We have 10 crystals that contain strontium and want the one whose shear modulus is 56.6 GPa, give or take 4.0 GPa. Each candidate is calculated separately with HSE06 in VASP.

For each candidate, the volume per atom is known from earlier work. The table lists them.

| candidate | volume per atom (Å³) |
|---|---|
| SrSnO3 (cubic perovskite) | 13.37 |
| SrTiO3 (cubic perovskite) | 11.84 |
| SrMg2AsP (P3m1) | 24.02 |
| SrO (P6_3/mmc) | 20.35 |
| Sr2YFeO6 (Fm-3m) | 12.93 |
| Sr2NbAlO6 (Fm-3m) | 11.74 |
| Sr2LuFeO6 (Fm-3m) | 12.70 |
| SrO (zinc blende) | 21.84 |
| Sr2TiSnO6 (Fm-3m) | 12.60 |
| SrO (rock salt) | 17.23 |

Looking at earlier results for crystals that contain strontium, the ones with a larger volume per atom mostly show a lower shear modulus, so the volume per atom serves as a guide in the choice.

The calculation for Sr2NbAlO6, the first candidate, gives 116.2 GPa. That is too high, so the next candidate should have a larger volume per atom: SrO (P6_3/mmc), with 20.35 Å³. It gives 27.5 GPa. A straight line through the last two results puts the target at a volume per atom of about 17.53 Å³. Of the remaining candidates, SrO (rock salt) comes nearest (17.23 Å³), and it gives 59.1 GPa. So this crystal is the one, found after three runs.